Identification of a crystal with a prescribed longitudinal speed of sound among crystals of space group Cm that contain phosphorus

Among 11 crystals of space group Cm that contain phosphorus, a crystal with a longitudinal speed of sound of 4.36 km/s within 0.20 km/s is sought. The candidates are calculated one after another with SevenNet-l3i5 in SevenNet. The following table gives the mean atomic mass of every candidate, which is known in advance.

```
candidate	mean atomic mass (u)
AlGa4SbAsP3	59.5
Al3Ga3AsP5	43.3
AlGa4SbP4	55.2
TaNbAsP	94.9
AlB5P6	22.2
TaWMoAsP2	99.6
Ga6PN5	43.3
B6PN5	13.8
Al2In4As5P	76.6
Al4As3P	45.5
Al6PN5	21.9
```

In earlier results for crystals of space group Cm that contain phosphorus, crystals with a higher mean atomic mass were mostly found to have a lower longitudinal speed of sound, and this was taken into account in choosing the next candidate. The first crystal examined is Al6PN5, and its longitudinal speed of sound is 9.40 km/s. The value is too high, and AlGa4SbAsP3, having a higher mean atomic mass of 59.5 u, is therefore examined. It gives 5.07 km/s. This result is too high, so a crystal with a higher mean atomic mass is taken next: Al2In4As5P, with a mean atomic mass of 76.6 u. It gives 4.39 km/s. This crystal is therefore the one that was sought, and the search was concluded after three runs.